The question here is which strain along [001] under uniaxial stress brings the volume per atom of La2TaNbO8 (P2) to 13.579 Å³, with a tolerance of 0.004 Å³. The runs were done with PBEsol in Quantum ESPRESSO 7.5. The set of possible settings is limited to -1, -0.5, 0, +0.5 and +1 %.

At 0 %, the first result is 13.532 Å³.

So far the result is too low, and stretching a crystal usually gives it more volume. That points to +1 % as the next setting. It gives 13.576 Å³. The result lies within the tolerance, and the search is done after two runs.